We look for the share of Si replaced by Ge at which FeSi2 (P4/mmm) has a transverse speed of sound of 3.5 km/s, within 0.1 km/s. The runs use PBEsol in the unnamed code. Admissible settings: 0, 25, 50, 75 and 100 %. No intermediate values can be computed.

A first calculation at 0 % returns 5.1 km/s. The first run used a setting at one end of the range, and its value was too high. Only settings on one side remain, so the next run uses 25 %. It gives 4.5 km/s.

A line through the last two points meets the target at about 67 %. The run at 75 %, the nearest setting, yields 3.6 km/s. The deviation from the target 3.5 km/s is within the tolerance. The search ends here.